At which pressure does GaInSbP (P3m1) reach a lattice parameter a of 4.0857 Å, within 0.0100 Å? We settle this with PET-OMAD-S+D3(BJ) calculations done in UPET 0.3.1. The setup allows runs at 0, 1.5, 3 and 6 GPa only, and nothing in between.

The first run, at 0 GPa, gives 4.1732 Å. Our current value was too high. Physics helps here: pressure usually shortens the lattice parameters. That fixes the side of the next setting, 1.5 GPa, and the run there gave 4.1395 Å.

Drawing a straight line through the last two results puts the target at roughly 3.9 GPa. The next run was therefore at 3 GPa, the nearest available setting, and gives 4.1095 Å. The last step went the right way but not far enough, so the next run is at 6 GPa, further on. It gives 4.0568 Å. No available setting meets the tolerance. The neighbours 3 GPa and 6 GPa bracket the target of 4.0857 Å, yet both miss it. Of the two, 3 GPa comes closest with 4.1095 Å, and interpolating linearly between them puts the target near 4.4 GPa.